The aim is to find which of 14 crystals that contain tantalum has a density of states near the Fermi level of 0.85 states/eV per atom within 0.02 states/eV per atom. Calculations with r2SCAN in the unnamed code treat the candidates one after the other. The table below lists the mean atomic mass, which we know in advance for all candidates.

| candidate | structure | mean atomic mass (u) |
|---|---|---|
| Ta3NiSi4 | Pm | 89.2 |
| TaRuGe2 | Heusler | 106.8 |
| TaVCN | Pmm2 | 64.5 |
| TiTaCN | P3m1 | 63.7 |
| TaWMoC3 | P3m1 | 82.8 |
| TaPtSi2 | Pmn2_1 | 108.0 |
| TiTa3C4 | I4/mmm | 79.8 |
| HfTaCN | R3m | 96.4 |
| ZrTaCu | I4mm | 111.9 |
| TaSi2 | Cmcm | 79.0 |
| Ti2TaC3 | P-3m1 | 52.1 |
| Ta2CoCu | P4/mmm | 121.1 |
| TiTaNbN3 | I4mm | 60.6 |
| HfTa2C3 | I4/mmm | 96.1 |

The choice follows a trend from earlier results: among crystals that contain tantalum, a higher mean atomic mass mostly comes with a higher density of states near the Fermi level.

The search begins with TaWMoC3, which yields 0.42 states/eV per atom.

This is too low, so we turn to a crystal with a higher mean atomic mass: Ta2CoCu, with a mean atomic mass of 121.1 u, gives 0.88 states/eV per atom.

From a straight line through the two most recent results, the target corresponds to a mean atomic mass of about 118.6 u. The closest remaining crystal is ZrTaCu (111.9 u), with a result of 0.86 states/eV per atom.

This makes it the crystal sought, and the search stops here.